In this exercise we look for the pressure at which SiO2 (rutile) has a lattice parameter a of 4.1550 Å, within 0.0030 Å. The calculations are done with SevenNet-l3i5+D3(BJ) in SevenNet 0.13.0. Runs are available only at 0, 3, 6, 9 and 12 GPa, and no intermediate settings may be used.

A first calculation at 3 GPa yields 4.1860 Å. So far the value is too high. Since pressure usually shortens the lattice parameters, the next setting should lie on the side that corrects this, and we therefore try 9 GPa, which gives 4.1537 Å. The result lies within the tolerance, and the search for 4.1550 Å is complete after two runs.